We search among 11 films that contain oxygen for one whose minimum direct gap equals 3.001 eV to within 0.080 eV. Each candidate is calculated in turn, using PBEsol in the unnamed plane-wave code.

From earlier calculations, we know the mean nearest-neighbour distance of each candidate. The values are collected in the table below.

| candidate | crystal structure | film | mean nearest-neighbour distance (Å) |
|---|---|---|---|
| ZrGeO4(100) | C2/m | 16.9 Å | 1.854 |
| In2O3(0001) | R-3c | 4.8 Å | 2.029 |
| Al2SiGeO7(010) | Cm | 7.8 Å | 1.721 |
| ScVO4(001) | I4_1/a | 13.2 Å | 1.789 |
| InAgO2(11-20) | R-3m | 4.9 Å | 2.040 |
| Ga2O3(010) | Pbcn | 7.5 Å | 1.904 |
| CaSnO3(10-11) | R-3 | 13.6 Å | 2.076 |
| Ba2Sn3O8(110) | C2/m | 17.1 Å | 2.128 |
| NbGaO4(001) | P2/c | 12.4 Å | 1.896 |
| Sr3Al2O6(101) | I4/mmm | 7.4 Å | 2.011 |
| GaBiO3(001) | Pcca | 5.0 Å | 2.031 |

Since earlier results for films that contain oxygen show that a larger mean nearest-neighbour distance mostly goes with a smaller minimum direct gap, the mean nearest-neighbour distance of each candidate serves as a guide in choosing which one to try. Taking GaBiO3(001) first, we obtain 2.273 eV. That result is too low, so a crystal with a smaller mean nearest-neighbour distance comes next: Ga2O3(010), whose mean nearest-neighbour distance is 1.904 Å. It gives 0.977 eV. Ga2O3(010) brings the value further from the target, contrary to the guide. The mean nearest-neighbour distance is therefore not all that counts, and the search continues. Because the last value is too low, the next candidate should have a smaller mean nearest-neighbour distance. Al2SiGeO7(010), at 1.721 Å, is chosen and yields 2.962 eV. This crystal is therefore the one the search was looking for.